The question is which biaxial strain in the (001) plane brings the density of Ti3WSi3Ge (Pm) to 6.712 g/cm³, within 0.020 g/cm³. Calculations with PET-OMat-S in UPET answer it. The set of possible settings is limited to -1.2, 0, +1.2 and +2.4 %.

The search starts at 0 %. The result is 6.613 g/cm³. The value so far is too low. It is known that stretching a crystal usually lowers its density. This points to -1.2 %. The run there gave 6.723 g/cm³.

At -1.2 %, the result is 6.723 g/cm³. This meets the target of 6.712 g/cm³. The search took two runs. An interpolation between the runs places an exact 6.712 g/cm³ at about -1.08 %.